This workflow looks for the share of S replaced by Se that brings the density of MgCdS2 (P3m1) to 4.26 g/cm³, with a tolerance of 0.05 g/cm³. The calculations use LAK in VASP. Only the settings 0, 16.7, 66.7, 83.3 and 100 % can be computed.

The first run, at 83.3 %, gives 4.17 g/cm³.

The result lies below the target. With only one run, the direction is not yet known, so the next run is placed at 100 %. It gives 4.29 g/cm³. With this result inside the tolerance, the workflow stops, having used two runs in total.